The pressure at which the minimum direct gap of LiZnP (half-Heusler) attains 3.0 eV, within 0.1 eV, was located by means of r2SCAN calculations in GPAW. Runs are available at 0, 4, 8 and 12 GPa and at no other settings.

We began at 0 GPa, which yielded 2.2 eV. The result at the limiting setting was too low, which left a single direction open for the search. The value obtained with 8 GPa was 2.7 eV.

The last two results, joined by a straight line, point to about 12.8 GPa. A calculation at the nearest available setting, 12 GPa, gave 3.0 eV. With this value inside the tolerance, the search was concluded.